### Picking one of the crystals that contain selenium by its bulk modulus

Here we search among crystals. There are 15 crystals that contain selenium to choose from. We want a bulk modulus of 21.3 GPa (within 2.0 GPa). Each calculation uses VASP 6.6.1 with r2SCAN+D3(BJ) and covers one candidate.

Before we start, here is the formation energy of each candidate, taken from earlier calculations.

\begin{tabular}{lr}
\hline
candidate & formation energy (eV/atom) \\
\hline
Sr4SeS3 (Pm-3m) & -2.5055 \\
SeCO (R3m) & -0.3526 \\
CdSe (rock salt) & -0.6559 \\
HgSe (Pnma) & -0.2031 \\
HfSe2 (CdI2 type) & -1.5654 \\
Zr2Se3S (P-3m1) & -1.6481 \\
CdSe (P6\_3/mmc) & -0.6336 \\
SrSe (rock salt) & -2.4090 \\
Ga2TeSe (R3m) & -0.5179 \\
MoSe2 (P6\_3/mmc) & -0.7523 \\
Al2SeS (Cm) & -0.8690 \\
Sb2Te2Se3 (C2/m) & -0.0560 \\
TaSe2 (CdI2 type) & -0.9045 \\
NbSe2 (P6\_3/mmc) & -0.9876 \\
Sb4TeSe5 (Cm) & -0.2558 \\
\hline
\end{tabular}

For crystals that contain selenium, past results show a trend. When the formation energy is higher, the bulk modulus is mostly lower. We let this guide the search.

Our first calculation is for TaSe2. It gives 43.1 GPa.

Too high, so the next pick has a higher formation energy. That is Sb2Te2Se3, at −0.0560 eV/atom, and it comes out at 13.5 GPa.

A linear estimate gives a formation energy of about −0.2796 eV/atom. We choose Sb4TeSe5, whose formation energy of −0.2558 eV/atom is the closest remaining. The calculation gives 33.0 GPa.

A linear estimate from the last two results points to a formation energy near −0.1359 eV/atom. The closest remaining candidate is HgSe, with −0.2031 eV/atom. Its result is 21.7 GPa.

So this is the crystal that matches the target of 21.3 GPa. The search ends.